Calculations with HSE06 in the unnamed code are used to find the pressure at which GeSe2 (I-42d) has a mean nearest-neighbour distance of 2.335 Å. A deviation of up to 0.002 Å is accepted. Runs can only be done at 0, 2, 4, 6 and 8 GPa.

The search starts at 0 GPa. The result is 2.369 Å.

The current result is too high, and pressure usually brings the atoms closer together. The search therefore continues with 4 GPa, which gives 2.347 Å.

A straight line through the last two points crosses the target at about 6.2 GPa. Of the available settings, 6 GPa is nearest. It gives 2.338 Å.

The direction was right, but the step was too short. Going further to 8 GPa gives 2.330 Å.

The target of 2.335 Å falls between two neighbouring settings, 6 GPa and 8 GPa. Neither result is close enough. The closer of the two is 6 GPa, which gives 2.338 Å. Drawing a straight line between the results, the target corresponds to about 6.8 GPa.